Goal: among 13 crystals that contain nitrogen, find one with an effective electron mass of 0.14 mₑ within 0.01 mₑ. Each candidate is calculated in turn with r2SCAN using the unnamed plane-wave code.

From earlier calculations, each candidate has a known band gap:

```
candidate    structure  band gap (eV)
Zn2GaPN4           I-4          2.867
Si3Sn3N8          Imm2          1.987
Si3Sn3N8            Cc          1.890
Si3GeSn2N8          Cc          2.474
HfSi3Ge2N8          Cc          3.545
Ge3Sn3N8          Imm2          0.930
AlN           wurtzite          4.880
Si6GeSn5N16         P1          2.173
Si3Ge2SnN8          Cc          3.299
Sc2AlGaN4          I-4          3.196
Sc2AlN3         I4/mmm          0.666
Si2GeSn3N8          Cm          1.605
Si3Ge3N8            Cc          3.881
```

Among crystals that contain nitrogen, earlier results show that a larger band gap mostly goes with a larger effective electron mass, and the choice follows this.

Starting with Si6GeSn5N16 gives 0.35 mₑ. Above target, so the search moves to a smaller band gap: Si2GeSn3N8 at 1.605 eV gives 0.25 mₑ. Drawing a straight line through the last two points suggests a band gap of roughly 0.980 eV, so Ge3Sn3N8 (0.930 eV) is next. It gives 0.14 mₑ. The search ends here, after three runs: this crystal meets the target, 0.14 mₑ.